## Reaching a set minimum optical phonon frequency in HfTaSe4 (single layer) by adjusting the biaxial strain in its plane

At which biaxial strain in its plane does the minimum optical phonon frequency of HfTaSe4 (single layer) come to 66.3 cm⁻¹, within 0.7 cm⁻¹? Calculations with PBE in the unnamed plane-wave code answer this. Results are available for -3, -1.5, 0, +1.5 and +3 %, and nowhere in between.

The search opens with a run at 0 %, which gives 63.1 cm⁻¹.
The value is below the target. With only one run, the direction is not yet known, so +3 % is tried next and gives 56.2 cm⁻¹.
By a linear estimate from the last two runs, the target lies at about −1.4 %. Running at −1.5 %, the nearest available setting, gives 66.2 cm⁻¹.
With the target of 66.3 cm⁻¹ met within the tolerance, the search ends.